## Maximum zone-centre phonon frequency without LO shift of NbSeS (single layer) as a function of biaxial strain in its plane

For NbSeS (single layer), we look for the biaxial strain in its plane at which the maximum zone-centre phonon frequency without LO shift equals 365.40 cm⁻¹ within a tolerance of 1.00 cm⁻¹. The answer is found by running PBEsol calculations in GPAW 26.7.0 at several settings. Calculations in this data set can be run only at 0, +1, +2 and +3 %, and no intermediate settings are available.

At 0 %, the starting point, the calculation yields 372.45 cm⁻¹. The search began at one end of the settings, where the result turned out too high. Only one direction was left open after that, and the following run, at +2 %, gave 356.74 cm⁻¹. A straight line through the last two runs reaches the target at about +0.9 %. The nearest available setting is +1 %, and the run there gives 364.93 cm⁻¹. This meets the target of 365.40 cm⁻¹ within the tolerance, and the search stopped after three runs in total.